The question here is at which biaxial strain in the (001) plane the minimum direct gap of Y2ZrO5 (C2/c) reaches 4.35 eV, within 0.01 eV. We answer it with PBEsol calculations in Quantum ESPRESSO 7.5. The set of settings that can be run is fixed to 0, +0.75, +1.5 and +2.25 %.

At 0 %, the first calculation comes out at 4.40 eV. With the first run at the end of the range already too high, every remaining candidate lies on one side. The workflow picks +1.5 % and obtains 4.35 eV. The result falls within the tolerance, which completes the search.